Calculations with rVV10 in the unnamed plane-wave code, one candidate at a time, should find which of 11 crystals of space group P4/nmm has an effective electron mass of 0.314 mₑ within 0.010 mₑ. The table below lists the band gap of every candidate, taken from earlier calculations.

| candidate | band gap (eV) |
|---|---|
| MgSnS2 | 0.541 |
| ZnGeSn2O4 | 0.865 |
| SnPbBr4 | 1.072 |
| SrSnBr4 | 2.294 |
| GeSnBr4 | 1.370 |
| BaSnBr4 | 2.430 |
| CdPbPF | 0.638 |
| Pb2SeS | 0.360 |
| CdSnO2 | 1.054 |
| SnPbF4 | 3.309 |
| SnPbCl4 | 1.794 |

Among crystals of space group P4/nmm, a larger band gap mostly goes with a larger effective electron mass, as earlier results show. The search uses this to choose its candidates. Starting with GeSnBr4, we find an effective electron mass of 0.336 mₑ. Too high, so we pick a crystal with a smaller band gap, namely SnPbBr4 at 1.072 eV. It yields 0.315 mₑ. This value meets the target of 0.314 mₑ, so the search has found its crystal.